Searching crystals of space group R-3m for a crystal with the density I need

The aim is to find, among 13 crystals of space group R-3m, a crystal whose density is 2.952 g/cm³ to within 0.400 g/cm³. Each candidate is calculated in turn with SevenNet-0 using SevenNet 0.13.0.

For all candidates the mean atomic mass is known in advance, as shown in the following table.

| candidate | mean atomic mass (u) |
|---|---|
| CaLi4CdGe2 | 41 |
| CoIrRu2Si8 | 56 |
| CoNiPt4Ru2 | 138 |
| Rb2Sn2O3 | 65 |
| HfSiO4 | 45 |
| Zn6As3P | 65 |
| Mg3Cd2O5 | 38 |
| NiRh | 81 |
| Hf4CN3 | 96 |
| BaMgF4 | 40 |
| TiMoC2 | 42 |
| Si3C | 24 |
| Na6BiP | 47 |

Earlier results for crystals of space group R-3m show that those with a higher mean atomic mass mostly have a higher density, which helps guide the choice of the next candidate.

Starting with Hf4CN3, the calculation gives 13.403 g/cm³.

The result is too high, so a crystal whose mean atomic mass is lower comes next. That is Si3C (24 u), which gives 2.796 g/cm³.

That matches the target of 2.952 g/cm³, and the search ends after two runs.